## Finding the biaxial strain in the (100) plane that gives CsRbSn2Br6 (P4/mmm) a target band gap

The question here is at which biaxial strain in the (100) plane the band gap of CsRbSn2Br6 (P4/mmm) reaches 0.478 eV, within 0.008 eV, and we answer it with PBEsol calculations in SIESTA. The crystal structures used here had been relaxed beforehand with r2SCAN. Because runs can only be done at 0, +1, +2 and +3 %, the question has to be settled at one of these settings.

Starting from 0 %, the result is 0.418 eV. The first run used the setting at the very end of the range, and its result came out too low. That leaves only the settings on one side of it, so the next run used +2 %, which gave 0.528 eV.

Drawing a straight line through the last two results puts the target near +1.1 %, so we run at +1 %, the closest setting available, and get 0.475 eV. With that, the result sits within the tolerance of the target, and the search closes after three runs.